What we want is the strain along [110] under uniaxial stress at which LaAlO3 (cubic perovskite) has a minimum direct gap of 3.0 eV, give or take 0.1 eV. To find it, we run LDA calculations in CP2K 2026.2. The runs available to us cover 0, +1, +2 and +3 %, and nothing in between.

The first run, at 0 %, gives 3.4 eV.
Look at where we started: an end of the range, and the value was already too high. Only one direction is left, so we go to +2 %, which gives 3.2 eV.
We moved toward the target but fell short. Continuing in the same direction to +3 % gives 3.0 eV.
That is within the tolerance, so we stop.